Using PET-MAD-S 1.6 in UPET 0.3.1, we search for the biaxial strain in the (001) plane at which the density of TiSi2O6 (C2) equals 2.60 g/cm³ within 0.01 g/cm³. Keep in mind that runs exist for -2.4, -1.6, -0.8 and 0 % only.

At 0 %, the first calculation gives 2.56 g/cm³.

At this point the result is too low, and stretching a crystal usually lowers its density. The search therefore continues with −1.6 %, which yields 2.64 g/cm³.

Fitting a straight line through the last two runs gives about −0.80 % for the target. The next run is therefore at −0.8 %, the nearest available setting, and gives 2.60 g/cm³.

The result is within the tolerance, and the search is finished after three runs.

To keep track, every run mentioned above is listed here in the order in which it was made.

<table>
<tr><th>strain (%)</th><th>density (g/cm³)</th></tr>
<tr><td>0</td><td>2.56</td></tr>
<tr><td>−1.6</td><td>2.64</td></tr>
<tr><td>−0.8</td><td>2.60</td></tr>
</table>